For AlIn2Sb2As (Imm2), what pressure gives a density of 5.184 g/cm³ within 0.020 g/cm³? Calculations with PBE, done in VASP, will tell us. The available settings are 0, 1.5, 3 and 4.5 GPa. Any answer therefore has to be one of these values.

To start, we try 0 GPa, which gives 5.015 g/cm³. The result so far is too low. Since pressure raises the density, the next setting should lie on the side that corrects this, so we ran 3 GPa, which gave 5.325 g/cm³. Drawing a straight line through the last two results, we expect the target near 1.6 GPa. We take the closest setting we can, 1.5 GPa, and get 5.177 g/cm³. This meets the target: at 1.5 GPa, the value is 5.177 g/cm³. The search took three runs.